# Searching chlorine-doped crystals for a target substitution energy

Among 13 chlorine-doped crystals, the workflow searches for one with a substitution energy of 1.92 eV within 0.20 eV. The substitution energy is obtained from PBEsol calculations in VASP, one candidate at a time. Before the search begins, the distance to the site's neighbours of each candidate is taken from earlier calculations and listed in the table that follows.

| candidate | crystal structure | defect | mean distance to neighbours (Å) |
|---|---|---|---|
| MgZn3O4 | P3m1 | Cl-doped, cell of 32 atoms | 2.36 |
| Mg2Zn2SeS3 | P3m1 | Cl-doped, +1.6% biaxial strain in the (0001) plane, cell of 32 atoms | 2.58 |
| MgZnCd3Te5 | R3m | Cl-doped, cell of 30 atoms | 2.80 |
| InAgO2 | R-3m | Cl-doped, cell of 28 atoms | 2.53 |
| Mg3CdO4 | P4/mmm | Cl-doped, −1% biaxial strain in the (001) plane, cell of 32 atoms | 2.49 |
| ZnSe | Imm2 | Cl-doped, −0.75% biaxial strain in the (110) plane, cell of 32 atoms | 2.56 |
| Re3MoTe4S4 | R3m | Cl-doped, cell of 24 atoms | 2.39 |
| Cd3SeS2 | P3m1 | Cl-doped, cell of 24 atoms | 2.76 |
| K3SbSe4 | R3c | Cl-doped, cell of 32 atoms | 3.16 |
| PbS | rock salt | Cl-doped, cell of 32 atoms | 3.06 |
| Ca3CdO4 | Cmmm | Cl-doped, cell of 32 atoms | 2.62 |
| SrTiO3 | P4/mbm | Cl-doped, cell of 30 atoms | 2.34 |
| PtRuO4 | Cmmm | Cl-doped, cell of 24 atoms | 2.20 |

Among chlorine-doped crystals, a larger distance to the site's neighbours has mostly gone with a lower substitution energy in earlier results. This trend guides the choice of candidates.

The first calculation is for Cl-doped Mg3CdO4. Its substitution energy comes out as 4.95 eV.

To bring the value down, the next candidate should have a larger distance to the site's neighbours. The choice is Cl-doped PbS, at 3.06 Å, which gives -0.20 eV.

The last two results, joined by a straight line, meet the target at a distance to the site's neighbours of about 2.83 Å. Of the remaining crystals, Cl-doped MgZnCd3Te5 (2.80 Å) is closest. It gives 0.11 eV.

The result is below the target. The search therefore moves to a crystal with a smaller distance to the site's neighbours, Cl-doped ZnSe (2.56 Å), which gives 1.27 eV.

Because the value is too low, the search turns to Cl-doped InAgO2, which has a smaller distance to the site's neighbours (2.53 Å). The calculation gives 2.00 eV.

That meets the target of 1.92 eV within the tolerance, and the search stops after five runs.